**Finding the strain along [110] under uniaxial stress that gives Hf3Ge2 (P4/mbm) a chosen mean nearest-neighbour distance**

Problem: find the strain along [110] under uniaxial stress for which the calculated mean nearest-neighbour distance of Hf3Ge2 (P4/mbm) lies within 0.001 Å of 2.688 Å. Method: PBEsol, in the unnamed code. Only the following settings are available for runs: 0, +1.2, +2.4 and +3.6 %.

The first run, at 0 %, gives 2.680 Å. Because stretching a crystal usually moves its atoms apart, a result that is too low points toward +2.4 %. Running at +2.4 %, we obtain 2.695 Å. A straight line through the last two runs reaches the target at about +1.3 %. The nearest available setting is +1.2 %, which gives 2.688 Å. The value falls within the tolerance, so no further runs are needed. In all, the search took three runs.